The longitudinal speed of sound of crystals of three elements and a search for a target value

I have 12 crystals of three elements to choose from and want one with a longitudinal speed of sound of 3.846 km/s, within 0.100 km/s. The longitudinal speed of sound is calculated with PBE in GPAW 26.7.0, candidate by candidate.

The mean atomic mass of each candidate is already known and is listed below.

```
candidate	structure	mean atomic mass (u)
LiMg2Ga	Heusler	31.32
CuAgCl2	P3m1	60.58
LaSn2Pb	P4/mmm	145.88
Li3SbTe4	P-43m	81.62
LiCrRu2	Heusler	65.27
Si3GeC4	P-43m	25.62
Si2TeS3	C2	46.66
KNa3H4	Pm-3m	14.01
Li2LaIn	Heusler	66.90
ZrW2Mo	P2/m	138.71
MgFeCo2	Heusler	49.50
Cd2TeSe	P3m1	107.85
```

Earlier results for crystals of three elements show that those with a higher mean atomic mass mostly have a lower longitudinal speed of sound. I use this to guide my choice.

I start with LiMg2Ga, whose longitudinal speed of sound comes out as 4.913 km/s. The result lies above the target. Next I take MgFeCo2, with a higher mean atomic mass of 49.50 u, and obtain 5.863 km/s. Contrary to the rule of thumb, MgFeCo2 takes the value further from the target. Evidently the mean atomic mass does not decide everything, and I continue. To bring the value down, I go to a crystal with a higher mean atomic mass: Li3SbTe4 (81.62 u). It gives 1.731 km/s. A straight line through the last two results puts the target at a mean atomic mass of about 65.18 u. Of the crystals left, LiCrRu2 comes nearest, with 65.27 u, and it gives 5.936 km/s. Fitting a straight line through the two latest results, I estimate a mean atomic mass of about 73.40 u. No remaining crystal is closer than Li2LaIn, with 66.90 u, which gives 3.915 km/s. So this is the crystal the search was after, and I stop here.